### Finding the strain along [0001] under uniaxial stress at which Al3Ga2InN6 (P3m1) reaches a target minimum direct gap

To locate the strain along [0001] under uniaxial stress at which Al3Ga2InN6 (P3m1) attains a minimum direct gap of 3.14 eV within 0.01 eV, we performed PBE0@PBE calculations in GPAW at several settings. All calculations start from crystal structures that had been relaxed beforehand with PBEsol. Runs are available at -3, -2, -1 and 0 % and at no other setting.

The first run, at 0 %, gives 3.04 eV. With the first run placed at the outermost setting and its result below the target, every remaining candidate lies on one side. The next step is −2 %, and it gives 3.23 eV.

A linear estimate based on the two latest runs puts the target near −1.1 %. Running at −1 %, the nearest available setting, we obtain 3.14 eV. That is close enough to the target, so the search stops at this point, having taken three runs.